Using PBEsol in GPAW 26.7.0, we determine at which pressure the lattice parameter a of YNbCS (R3m) comes to 3.3709 Å, within 0.0020 Å. The runs were limited to 0, 1.5, 3 and 6 GPa, and any answer has to be chosen from among these settings.

Run one is made at 0 GPa. It gives 3.4106 Å. The value so far is too high. Since pressure usually shortens the lattice parameters, the next setting to try is 3 GPa, which gives 3.3902 Å. The last two results, joined by a straight line, reach the target at about 5.8 GPa. Taking the nearest available setting, 6 GPa, gives 3.3712 Å. This is within the tolerance, so the search ends here.